### Which of the films with (11-20) faces has the wanted ionisation energy

I am looking for a crystal among 13 films with (11-20) faces whose ionisation energy is 4.320 eV, within 0.070 eV. Each candidate is calculated in turn with PBEsol+D3 in SIESTA. Before these calculations, all structures were relaxed with PBEsol.

Below, the candidates are listed with their band gap, taken from earlier calculations.

| candidate | crystal structure | film | band gap (eV) |
|---|---|---|---|
| Al2O3(11-20) | R-3c | 9.5 Å | 3.21 |
| CsLuS2(11-20) | P6_3/mmc | 3.9 Å | 2.92 |
| AlIn3P4(11-20) | P3m1 | 8.1 Å | 1.78 |
| GaBiO3(11-20) | R3c | 8.3 Å | 2.26 |
| Be3Si3SbP5(11-20) | – | 11 Å, Sb at the surface | 0.21 |
| GaAlN2(11-20) | P3m1 | 7.9 Å | 2.20 |
| GaSb(11-20) | wurtzite | 4.3 Å | 1.33 |
| AlGa2As2P(11-20) | P3m1 | 5.9 Å | 0.27 |
| Mg3ZnS4(11-20) | R-3m | 5.5 Å | 0.29 |
| AlInO3(11-20) | R3c | 5.2 Å | 1.67 |
| Ga5As3P2(11-20) | R3m | 5.9 Å | 0.23 |
| Al4GaP5(11-20) | R3m | 3.9 Å | 2.12 |
| MgZnTe2(11-20) | R3m | 8.8 Å | 2.37 |

For films with (11-20) faces, earlier results suggest that a larger band gap mostly goes with a higher ionisation energy, and the choice of candidates follows this. First candidate: MgZnTe2(11-20), with an ionisation energy of 5.521 eV. The result is above the target. I turn to a crystal with a smaller band gap, Mg3ZnS4(11-20) (0.29 eV), which gives 4.289 eV. So this is the crystal that fits the target of 4.320 eV. The search ends after two runs.